### Picking one of the crystals that contain gallium by its band gap

The goal is a band gap of 1.12 eV, within 0.05 eV, among 9 crystals that contain gallium. The candidates are calculated one by one with WC in SIESTA 5.4.2. We start from the volume per atom of each candidate, which earlier calculations provide, as shown in the following table.

```
candidate      structure  volume per atom (Å³)
GaInSe2           I4/mcm                25.270
AlGa3Ag4O8          R-3m                11.885
Ga4Ag2As2SeS3         C2                22.614
GaIn5Sb4AsP           Cm                31.295
ScGaO3              P3m1                10.839
AlGaAsP              R3m                21.910
GaIn3O6               R3                12.153
Al2GaAsP2           Imm2                21.452
Ga4Sb3P            P-43m                26.832
```

For crystals that contain gallium, earlier results suggest that the volume per atom and the band gap mostly move in opposite directions, so those with a larger volume per atom tend to have a smaller band gap. This guides the choice.

For ScGaO3, the first candidate, the calculation yields 2.52 eV.

Because the result is too high, we choose AlGaAsP next, whose volume per atom of 21.910 Å³ is larger. Its value is 1.16 eV.

This crystal therefore fulfils the search, which ends after two runs.